The task is to find, among 15 crystals of space group Pmm2, a crystal with a longitudinal speed of sound of 3.26 km/s. The tolerance is 0.10 km/s. The calculations use MACE-MPA-0 in MACE 0.3.16, one candidate at a time.

Before the search, the mean atomic mass is known for all candidates. Here are the values.

```
candidate	mean atomic mass (u)
Co2AgSn	86
TaWCN	98
Ti4TeO7	36
Ga3InSb4	101
NbVCN	42
Fe2CoNi	57
Ca2TiSnO6	34
Fe2Ni6Pd3Pt	82
TiTa2NbSi8	61
FeCoNi6	58
ScIn5N6	59
Mn2FePd4Pt	98
AlGa3Bi3As	117
Sr2ZrHfO6	54
SiGe2Pb	95
```

Earlier results for crystals of space group Pmm2 help here. In them, mean atomic mass and longitudinal speed of sound mostly move in opposite directions. The choice of candidate follows from this. We start with ScIn5N6. The calculation gives 5.29 km/s. This is above the target. A higher mean atomic mass should help. TaWCN has a mean atomic mass of 98 u, and its result is 5.99 km/s. Against the rule of thumb, TaWCN moved the value away from the target. The mean atomic mass is therefore not the only thing that matters. The search proceeds. Since the result is too high, the next candidate has a higher mean atomic mass. It is AlGa3Bi3As, whose mean atomic mass is 117 u. The calculation gives 3.22 km/s. The result lies within the tolerance. So this is the crystal sought.